# Screening films that contain indium for a target surface energy

Which of these 9 films that contain indium has a surface energy of 0.880 J/m², within 0.040 J/m²? We calculate the surface energy one candidate at a time, using PBEsol in Quantum ESPRESSO. From earlier calculations, the mean nearest-neighbour distance of every candidate is known. It is listed below.

| candidate | crystal structure | film | mean nearest-neighbour distance (Å) |
|---|---|---|---|
| Li2InPd(110) | F-43m | 4.5 Å | 2.64 |
| Al2InSbAs2(100) | Imm2 | 8.4 Å | 2.51 |
| AlInAs2(100) | Pmn2_1 | 4.2 Å | 2.46 |
| Sc2InN3(010) | Immm | 9.1 Å | 2.21 |
| ScInN2(010) | Pna2_1 | 7.0 Å | 2.04 |
| AlIn5As6(010) | Cm | 6.4 Å | 2.57 |
| TaInO4(001) | P2/c | 10.3 Å | 1.94 |
| AlGaInN3(100) | P2_1 | 4.9 Å | 1.91 |
| AlGaInP3(010) | Cm | 5.9 Å | 2.37 |

Earlier results on films that contain indium are used here. In that group, the surface energy is mostly lower where the mean nearest-neighbour distance is larger.

Run 1 is AlGaInN3(100). The surface energy comes out at 1.790 J/m². Too high. Next is a crystal with a larger mean nearest-neighbour distance: AlInAs2(100), at 2.46 Å. It gives 0.550 J/m². The last two results, on a straight line, point to a mean nearest-neighbour distance of about 2.31 Å. AlGaInP3(010) (2.37 Å) is nearest and gives 0.891 J/m². This is the crystal that was looked for. The search ends after three runs.